Calculations with PET-OMat-S in UPET were used to find which of 10 crystals that contain copper has a density of 6.9 g/cm³, within 0.3 g/cm³. We calculated one candidate at a time. The candidates and their known mean atomic mass are listed below.

| candidate | mean atomic mass (u) |
|---|---|
| LiMn2CuO4 (P-1) | 30.5 |
| TaCuN2 (R-3m) | 68.1 |
| CuAuPd2 (P3m1) | 118.3 |
| La2Cu2I (P-6m2) | 106.4 |
| CuRu3 (Cu3Au type) | 91.7 |
| CoCuPt (half-Heusler) | 105.9 |
| Al2Ni2Cu3 (R3m) | 51.7 |
| MgCu5S6 (Cm) | 44.5 |
| BeCuP (P4/nmm) | 34.5 |
| CuPt (P4/mmm) | 129.3 |

For crystals that contain copper, earlier results indicate that the density is mostly higher where the mean atomic mass is higher. The choice of candidates follows this trend.

The first candidate was BeCuP, with a density of 4.8 g/cm³.

Since the value was below the target, we chose a crystal with a higher mean atomic mass. The choice was Al2Ni2Cu3, at 51.7 u, which gave 6.9 g/cm³.

It is therefore the crystal that was looked for. The search required two runs.